Finding the pressure that gives ScAlP2 (P3m1) a chosen lattice parameter a

The lattice parameter a of ScAlP2 (P3m1) is to be brought to 3.93 Å, within 0.01 Å, by a suitable choice of pressure. The calculations use LDA in CP2K 2026.2. Calculations can be run only at the settings 0, 1, 2 and 4 GPa, so the answer has to be taken from among these values.

The result of the first run, at 0 GPa, is 3.97 Å. It is known that pressure usually shortens the lattice parameters. As the value obtained so far is too high, the search moves to 1 GPa, and the result there is 3.95 Å. A linear estimate from the last two results places the target near 2.0 GPa, so the next run is at 2 GPa, the closest setting. It gives 3.93 Å. Since this falls within the tolerance, the search is complete after three runs.

For reference, all of these runs are collected in the following table in the order they were carried out.

| pressure (GPa) | a (Å) |
|---|---|
| 0 | 3.97 |
| 1 | 3.95 |
| 2 | 3.93 |